Finding the biaxial strain in the (0001) plane at which InGaZnO4 (R3m) reaches a target volume per atom

The task is to find the biaxial strain in the (0001) plane at which InGaZnO4 (R3m) has a volume per atom of 11.35 Å³, to within 0.02 Å³. Calculations with r2SCAN+rVV10, performed in the unnamed plane-wave code, provide the answer. The setup permits calculations at -1.6, -0.8, 0, +0.8 and +1.6 %, and no other values can be chosen.

At 0 %, the calculation yields 11.55 Å³. Because the current value is too high and stretching a crystal usually gives it more volume, the setting is moved accordingly. The run at -0.8 % gives 11.46 Å³. From the last two runs, a linear estimate gives about -1.78 %. The next run is made at -1.6 %, the setting closest to it, with the result 11.36 Å³. Since this is within the tolerance, the search is complete.